Sought is the biaxial strain in the (001) plane at which ZrTiO4 (Cmmm) has a density of 4.768 g/cm³, within 0.010 g/cm³. Calculations with PET-MAD-S 1.6 in UPET are used. Results can be obtained at -2, -1, 0, +1 and +2 % and at no intermediate or additional settings.

The first run, at -2 %, gives 4.968 g/cm³.
It is known that stretching a crystal usually lowers its density. With the current value too high, 0 % was therefore chosen next, and 4.838 g/cm³ was obtained.
The linear estimate based on the last two runs is +1.1 %. Taking the nearest available setting, +1 %, yields 4.773 g/cm³.
This is within the tolerance, and the search ends.